Problem: at which pressure does the lattice parameter a of CuAgPdSn (R3m) reach 4.444 Å, within 0.006 Å? We answer this with r2SCAN calculations in the unnamed code. Calculations are available only at the following settings: 0, 3, 6, 9 and 12 GPa.

To start, we try 0 GPa, which gives 4.510 Å. Physics tells us that pressure usually shortens the lattice parameters. With the current value too high, the search moves to 3 GPa, which gives 4.476 Å. Next, a straight line through the two latest points suggests about 5.8 GPa. The nearest available choice, 6 GPa, yields 4.447 Å. This is within the tolerance, so the search ends.

Below, the runs just described are set out in the order they were performed.

```
pressure (GPa),a (Å)
0,4.510
3,4.476
6,4.447
```